### Finding a wanted minimum direct gap among crystals of three elements

This section looks for a minimum direct gap of 4.3 eV among 12 crystals of three elements, with a tolerance of 0.1 eV. Calculations use PBEsol+D3(BJ) in VASP and are done one by one.

Earlier calculations give the formation energy for each candidate. These values are listed below.

| candidate | structure | formation energy (eV/atom) |
|---|---|---|
| Mg5TeSe4 | I-4m2 | −1.0828 |
| LiHO | P4/nmm | −1.6450 |
| LiBeAs | P4/nmm | −0.5038 |
| MgGeP2 | I-42d | −0.2541 |
| AlBP2 | P-4m2 | −0.2197 |
| Zn5TeSe4 | I-4m2 | −0.5326 |
| Al4As3P | Pmm2 | −0.3955 |
| Zn2In2S5 | R3m | −0.6969 |
| NaHS | R3m | −0.7938 |
| GaAlN2 | Pmn2_1 | −1.1348 |
| In2SeS | R3m | −0.5025 |
| GaBP2 | P-4m2 | −0.1958 |

Earlier results for crystals of three elements show that those with a higher formation energy mostly have a smaller minimum direct gap. This guides the choice. The search begins with MgGeP2. The calculated minimum direct gap is 1.2 eV. To bring the value up, a crystal with a lower formation energy is chosen. This is GaAlN2 (−1.1348 eV/atom), which gives 3.0 eV. This is too low. A crystal with a lower formation energy is next: LiHO, with −1.6450 eV/atom. It gives 4.3 eV. This is the crystal sought. The search ends after three runs.